# Selection of a crystal with a given Debye temperature from a set of crystals that contain silver

A Debye temperature of 446.7 K, within 6.0 K, is sought among 9 crystals that contain silver. For this purpose, the candidates are calculated individually with UPET at the PET-OMat-S level.

The table below summarizes the mean atomic mass of each candidate, which does not need to be calculated.

| candidate | structure | mean atomic mass (u) |
|---|---|---|
| AgAuI2 | R3m | 139.7 |
| Cu2AgRh | P2/m | 84.5 |
| AgPSe | Pnma | 72.6 |
| NiAgRu2 | I4/mmm | 92.2 |
| Al3Co2Ag | P4/mmm | 51.1 |
| AgW3 | Immm | 164.8 |
| Co2CuAg3Sn2 | P-4m2 | 92.8 |
| Ti2AlAg | I4/mmm | 57.6 |
| Ni2AgRh | P3m1 | 82.0 |

Among crystals that contain silver, earlier results indicate that the Debye temperature is mostly lower where the mean atomic mass is higher. This trend was used in selecting candidates. The search is started with NiAgRu2, which gives 325.9 K. A crystal with a lower mean atomic mass is required because the result lies below the target. Al3Co2Ag, with a mean atomic mass of 51.1 u, is calculated next and gives 443.7 K. As this value lies within the tolerance of the target, the search among the crystals was concluded with this candidate.